At which biaxial strain in the (010) plane does the mean nearest-neighbour distance of WAs2 (C2/m) equal 2.5625 Å, within 0.0020 Å? PET-OMat-S calculations in UPET are used to answer this. Runs are available at -1.2, 0, +1.2 and +2.4 % and at no intermediate or further settings.

A first run at +1.2 % results in 2.5824 Å. So far the result is too high. From physics, stretching a crystal usually moves its atoms apart. Accordingly, 0 % was run next, and it gave 2.5693 Å. The direction was right, but a larger step is needed. At −1.2 %, the result is 2.5585 Å. Neither −1.2 % nor 0 % gives a result within the tolerance, although 2.5625 Å lies between the two, and no setting lies between them. Of the two, −1.2 % is closer, with 2.5585 Å. A linear estimate puts the target at about −0.8 %.